A sequence of runs with PBEsol in VASP is carried out to identify the biaxial strain in the (001) plane at which the band gap of CdGeP2 (I-42d) equals 0.712 eV within 0.020 eV. The settings considered here are restricted to 0, +1.5, +3 and +4.5 %.

An initial run is made at 0 % and results in 0.826 eV. Since the result at the outermost setting already exceeded the target, only settings on one side were left. The calculation was then repeated with +1.5 %, which gave 0.706 eV.

The result is therefore sufficiently close to the target of 0.712 eV, and no further runs were needed. An exact value of 0.712 eV would correspond, by interpolation between the runs, to roughly +1.42 %.